This memo describes a search for the biaxial strain in the (100) plane at which Ge2Bi2Te5 (Cm) has an in-plane stress of 1.4 GPa, with a tolerance of 0.2 GPa. The calculations use PBE in VASP. Calculations are available only at the following settings: -2, -1, +1 and +2 %.

An initial run is made at -2 % and gives -1.8 GPa. At this stage the result is too low. It is known that more stretching needs more tensile stress. The search therefore moves to -1 %, where the value is -0.8 GPa. A straight line through the last two runs reaches the target at about +1.2 %. The nearest available setting is +1 %, which gives 0.8 GPa. From a straight line through the previous two points, the target should be reached at roughly +1.7 %. The next run, at +2 %, gives 1.4 GPa. The result is close enough to the target, and the search stops after four runs.

The runs described above are listed below in the order in which they were made.

```
strain (%)  in-plane stress (GPa)
-2                           -1.8
-1                           -0.8
1                             0.8
2                             1.4
```